Here we search for an effective hole mass of 0.27 mₑ, within 0.04 mₑ, among 11 crystals that contain selenium. Candidates are calculated one at a time with PBEsol in VASP.

For each candidate, the minimum direct gap is known from earlier calculations, as shown in the table.

| candidate | structure | minimum direct gap (eV) |
|---|---|---|
| Cd2SeS | I2_12_12_1 | 0.7 |
| LiAlSe2 | R3m | 0.8 |
| Cd3SeS2 | I-4m2 | 0.8 |
| MgZn3Se4 | I-42m | 1.5 |
| Mg3CdSe4 | P-43m | 1.9 |
| Mg2Zn3Se2S3 | R3m | 1.8 |
| Cs2SeCl6 | Fm-3m | 2.8 |
| NaLiTaNbSe6 | R3 | 0.4 |
| CaSe | CsCl type | 0.6 |
| SnSeO4 | Pnma | 2.7 |
| SiSe2 | P3_221 | 1.6 |

Earlier results for crystals that contain selenium show that those with a larger minimum direct gap mostly have a larger effective hole mass. We use this to guide the choice.

We start with SnSeO4. Its effective hole mass is 1.27 mₑ. That is too high, so the next candidate should have a smaller minimum direct gap: MgZn3Se4, with 1.5 eV. It gives 0.28 mₑ. This is within the tolerance, so this crystal is the one we were looking for.